Tuning the lattice parameter a of ZnCd3Te4 (Amm2) by share of Te replaced by Se

Which share of Te replaced by Se gives ZnCd3Te4 (Amm2) a lattice parameter a of 4.5125 Å, within 0.0100 Å? Runs with AM05 in SIESTA 5.4.2 settle it. Calculations can be done at 0, 25, 50, 75 and 100 % and at no other setting.

A run at 25 % yields 4.4403 Å. The result is too low, and a single run cannot tell which way to move. At 0 % it is 4.5098 Å. Close enough to the target. Search finished after two runs.